Which of the crystals that contain zinc meets a target volume per atom

This search looks for a volume per atom of 13.4 Å³, within 0.6 Å³, among 11 crystals that contain zinc, calculating one candidate at a time with PBEsol in VASP. Known mean atomic masses of the candidates:

```
candidate,mean atomic mass (u)
Mg3Zn2Se2S3 (R3m),46
MgZn2O3 (R3),34
LaZn2 (cubic Laves),90
MgZnCd3Te5 (R3m),106
ZnHg3SeS3 (Pm),105
ZnPtGe2 (Pnnm),101
V4ZnC3 (P6_3/mmc),38
Mn2ZnAu (P4/mmm),93
K2MgZnF6 (Fm-3m),28
ZnCdO2 (Pmmn),52
MgZnCl4 (Pc),39
```

Among crystals that contain zinc, earlier results link a higher mean atomic mass to a larger volume per atom in most cases. The search uses this.

The first candidate is MgZnCl4, with a volume per atom of 26.9 Å³. A lower mean atomic mass should lower the result, so K2MgZnF6 (28 u) follows and gives 13.0 Å³. That matches the target of 13.4 Å³, so this is the crystal sought. The search ends after two runs.